The aim was to find the biaxial strain in the (0001) plane at which Hg2TeS (P3m1) has a volume per atom of 31.43 Å³, to within 0.07 Å³, using PET-MAD-S 1.6 calculations in UPET 0.3.1. Calculations are available only at -2, -1, 0, +1 and +2 %, so the answer is limited to these settings.

We started at 0 %, which gives 30.69 Å³.

It is known that stretching a crystal usually gives it more volume. As the value so far is too low, the search turned to +2 %, where the result was 31.42 Å³. This lies within the tolerance around the target of 31.43 Å³, so the search ends after two runs.